The strain along [1-100] under uniaxial stress at which TiAlWC (P-6m2) attains a chosen density

The aim here is to find the strain along [1-100] under uniaxial stress at which TiAlWC (P-6m2) has a density of 8.461 g/cm³ to within 0.004 g/cm³. We address this with PBEsol in VASP 6.6.1. Runs are available at -1, -0.5, 0, +0.5 and +1 % and at no other settings.

At 0 %, the starting point, the result is 8.506 g/cm³. The value so far is too high. Since stretching a crystal usually lowers its density, the next run moved to +0.5 %, which gave 8.484 g/cm³. From a straight line through the last pair of results, the target should be reached near +1.02 %. The nearest setting available to us is +1 %, and it yields 8.462 g/cm³. That result lies within the tolerance, and no further runs were needed. The search took three runs in total.